Searching among crystals that contain manganese for a particular volume per atom

The task: find among 13 crystals that contain manganese one whose volume per atom is 13.9 Å³, within 0.2 Å³. I worked through the candidates one at a time with PBE+U in VASP 6.6.1. For every candidate, the mean atomic mass is already known:

| candidate | mean atomic mass (u) |
|---|---|
| Zr2MnO5 (Cmcm) | 39.67 |
| NaMnTlO3 (Fddd) | 55.05 |
| Ca3TiMn2O9 (P-3m1) | 28.13 |
| MnSiO3 (C2/c) | 26.20 |
| RbMnSn3O8 (Cm) | 48.04 |
| Ba3MnZnO6 (R-3c) | 57.12 |
| KMnBO3 (P6_3/mmc) | 25.47 |
| Li2NbMn3O8 (Cc) | 28.54 |
| LaMnSO6 (C2/c) | 35.77 |
| Li2MgMnF7 (Ima2) | 20.56 |
| Cs2MnCoF6 (P4/mmm) | 49.37 |
| Ba2SrMn2O6 (I4/mmm) | 51.65 |
| VMnP2O8 (P2_1/m) | 24.65 |

For crystals that contain manganese, earlier results show a clear tendency: a higher mean atomic mass mostly comes with a larger volume per atom. I let this guide the choice.

First up is Ba3MnZnO6, with a volume per atom of 15.3 Å³. The value is too high, so the next candidate has a lower mean atomic mass: RbMnSn3O8, at 48.04 u, giving 13.9 Å³. With this, the search is over: this crystal is the one I was after.